This brief looks among 13 crystals that contain arsenic for one with a minimum direct gap of 2.03 eV, with a tolerance of 0.09 eV. Runs use HSE06 in VASP, one candidate at a time. Structures had been relaxed with PBEsol prior to these runs.

The table shows the mean atomic mass, which is known for all candidates.

```json
[
  {"candidate": "Ga4InAs5", "structure": "I-4m2", "mean atomic mass (u)": 76.83},
  {"candidate": "Al2GaAs3", "structure": "P3m1", "mean atomic mass (u)": 58.08},
  {"candidate": "In3CuAs2Se2", "structure": "P-4m2", "mean atomic mass (u)": 89.47},
  {"candidate": "Al3InSb2As2", "structure": "Pmm2", "mean atomic mass (u)": 73.64},
  {"candidate": "InB3As4", "structure": "P-43m", "mean atomic mass (u)": 55.87},
  {"candidate": "Li6AsN", "structure": "P-6m2", "mean atomic mass (u)": 16.32},
  {"candidate": "NaLiAs2Se4", "structure": "Cm", "mean atomic mass (u)": 61.96},
  {"candidate": "In4Sb3As", "structure": "P-43m", "mean atomic mass (u)": 112.44},
  {"candidate": "Ga2In2As3P", "structure": "Pm", "mean atomic mass (u)": 78.10},
  {"candidate": "Ga4InSb3As2", "structure": "I-4m2", "mean atomic mass (u)": 90.88},
  {"candidate": "K3Na3Au6As4", "structure": "Cm", "mean atomic mass (u)": 104.24},
  {"candidate": "KAg2AsO4", "structure": "I-42m", "mean atomic mass (u)": 49.22},
  {"candidate": "Al3AsP2", "structure": "I-4m2", "mean atomic mass (u)": 36.30}
]
```

Guide for the choice: in earlier results for crystals that contain arsenic, crystals with a higher mean atomic mass have mostly had a smaller minimum direct gap.

Starting with Ga4InAs5, I obtain 1.07 eV. Too low. I pick Al3AsP2, with a lower mean atomic mass of 36.30 u, and get 2.62 eV. A straight line through the last two results puts the target at a mean atomic mass of about 51.73 u. Of those left, KAg2AsO4 comes nearest (49.22 u), and it gives 2.67 eV. For KAg2AsO4, the value went the wrong way, which shows that the mean atomic mass is only part of the picture. With the result above the target, the next choice is Al3InSb2As2, which has a higher mean atomic mass of 73.64 u. Its result is 1.15 eV. Fitting a straight line to the last two results gives a mean atomic mass of about 59.50 u. The nearest candidate left is Al2GaAs3, at 58.08 u, which gives 1.99 eV. This crystal fits the requirement. Search complete.